We want to know at which biaxial strain in its plane the band gap of Ga3Te2Se (single layer) reaches 1.098 eV, within 0.020 eV. We answer this with LDA calculations in CP2K 2026.2. Runs are available at 0, +1.5, +3 and +4.5 % and at no other settings.

At +1.5 %, the starting point, the calculation yields 1.422 eV. The value lies above the target. One point does not show the direction of change, so we try +4.5 % next and get 1.103 eV. With this result inside the tolerance, we stop after two runs.